The task is to find the shear strain between [110] and [001] at which AlB3N4 (P-43m) has a band gap of 3.416 eV. A deviation of 0.010 eV is allowed. Each run uses PBE in ABINIT 10.8.3. These calculations start from structures relaxed with PBEsol. The calculations can be done only at 0, +1.12, +2.25 and +3.38 %.

A first run at +3.38 % gives 3.391 eV. The first run was made at an extreme setting. Its result was too low. That leaves only the settings on one side. The next choice is +1.12 %, which gives 3.524 eV. One result at +1.12 % and one at +3.38 % enclose the target. The next setting, +2.25 %, lies between them. It gives 3.459 eV. The settings +2.25 % and +3.38 % are neighbours. The target of 3.416 eV lies between their results. Neither result is within the tolerance. The closer one is +3.38 %, with 3.391 eV. A straight line between the two results reaches 3.416 eV at about +3.0 %.